Using Quantum ESPRESSO with PBEsol, candidates from 10 crystals that contain manganese are calculated one by one until one has a formation energy of −1.6866 eV/atom within 0.1000 eV/atom. Known values of mean atomic mass for the candidates are as follows.

| candidate | structure | mean atomic mass (u) |
|---|---|---|
| MnFe | R-3m | 55.39 |
| Li2MnF6 | Cmmm | 20.31 |
| Mn2Co3Au3 | P-4m2 | 109.70 |
| Ta6MnCoC8 | C2/m | 80.98 |
| MnCoSn2 | Heusler | 87.82 |
| Mn3Zn2O5 | I4/mmm | 37.56 |
| MnZn3 | Cu3Au type | 62.77 |
| Ta2MnCrW2 | C2/m | 139.42 |
| ZrMnCu2 | P4mm | 68.31 |
| La2MnFeO6 | R-3 | 48.46 |

Among crystals that contain manganese, earlier results show that a higher mean atomic mass mostly goes with a higher formation energy, and the choice follows this.

Starting with MnCoSn2 gives 0.2387 eV/atom. That is too high, so a crystal with a lower mean atomic mass is next: Mn3Zn2O5, whose mean atomic mass is 37.56 u. It gives −1.2570 eV/atom. Linear estimate: a mean atomic mass near 23.12 u. The closest remaining candidate is Li2MnF6 at 20.31 u, which yields −2.5903 eV/atom. Outcome: no crystal found. The results and the guiding rule point to a mean atomic mass between 20.31 u and 37.56 u for the wanted crystal, with −1.6866 eV/atom as the aim, yet no untried candidate lies in that interval. Runs made: three runs. Closest result: −1.2570 eV/atom, for Mn3Zn2O5.